This search addresses the pressure at which Ga3AlN4 (P3m1) attains a lattice parameter c of 9.9896 Å (tolerance 0.0100 Å), using VASP 6.6.1 at the PBEsol level. The search was confined to the discrete settings 0, 5, 10 and 20 GPa.

At 0 GPa, a value of 10.2802 Å is obtained.
The value obtained so far was too high. Since pressure usually shortens the lattice parameters, the search was moved to 10 GPa, where 10.1182 Å was obtained.
Linear estimation based on the last two runs gives a setting of about 17.9 GPa. The run at 20 GPa, the closest available, results in 9.9846 Å.
The target of 9.9896 Å is thus met at 20 GPa, with 9.9846 Å, after three runs.